## Finding a crystal with a set ionisation energy among films with (110) faces

Which of 16 films with (110) faces has an ionisation energy of 6.0 eV, within 0.1 eV? The ionisation energy is calculated with PBEsol in VASP 6.6.1, one candidate at a time. Earlier calculations give the following band gaps for the candidates.

```
candidate       crystal structure                    film  band gap (eV)
CsCl(110)               rock salt                   9.7 Å           4.35
VGaS4(110)                   Cmcm                   5.6 Å           0.89
HgSe(110)             zinc blende                   8.8 Å           0.54
NaCl(110)               rock salt                   5.9 Å           4.10
PbSnS2(110)                P4/mmm                   8.7 Å           0.20
Li3Sb(110)                  Fm-3m                   6.9 Å           0.62
Cd2As2O7(110)                C2/m                  16.4 Å           1.84
Sc2AlGaN4(110)             P4/mmm                   8.7 Å           0.47
CsKS(110)            half-Heusler                  13.7 Å           1.76
SrMgSe2(110)               P4/mmm                  11.8 Å           1.14
ScAl2InN4(110)               Imma                   6.5 Å           1.27
Ba2YNbO6(110)               Fm-3m                   8.9 Å           2.36
AgCl(110)               rock salt                   3.8 Å           1.72
Sc4GaN5(110)                 C2/m                  11.9 Å           0.69
CdSe(110)                       –  9 Å, Se at the surface           1.35
GaAlN2(110)                P4/mmm                  14.5 Å           0.73
```

In earlier results for films with (110) faces, band gaps and ionisation energies mostly rise together: a larger band gap, a higher ionisation energy. The selection follows this trend. First run: ScAl2InN4(110), giving 4.3 eV. Below the target. Next is Ba2YNbO6(110), whose band gap is larger at 2.36 eV, with a result of 5.3 eV. The value falls short of the target, so the next candidate has a larger band gap. NaCl(110), at 4.10 eV, gives 6.1 eV. The crystal fits the target 6.0 eV. The search is finished.